The thickness of a film with (11-20) faces at which the mean nearest-neighbour distance of Al2SbP (R3m) reaches 2.4173 Å, within 0.0030 Å, was determined from r2SCAN calculations performed with VASP. The available settings are restricted to 4.1, 8.3, 12.4 and 16.6 Å.

The search was started at 4.1 Å, where 2.3752 Å was found.
The first run was performed at an end of the range of settings and fell short of the target. The remaining candidates therefore lay on one side only, and the calculation was repeated with 8.3 Å, giving 2.4192 Å.
This is within the tolerance, and the search was therefore ended.